**Thickness of a film with (001) faces and the electron affinity of AgBr (rock salt)**

We search for the thickness of a film with (001) faces that brings the electron affinity of AgBr (rock salt) to 4.240 eV within 0.008 eV, using HSE06@PBE in GPAW. Before these runs, PBE relaxes each crystal structure. We can run calculations only at 5.8, 8.8, 11.7 and 14.6 Å.

We start at 5.8 Å and obtain 4.157 eV. The first run takes the outermost setting and undershoots the target. With settings available on one side only, 11.7 Å comes next and produces 4.295 eV. The runs at 5.8 Å and 11.7 Å enclose the target. A run at 8.8 Å, between the two, yields 4.245 eV. The result lies within the tolerance, which ends the search after three runs.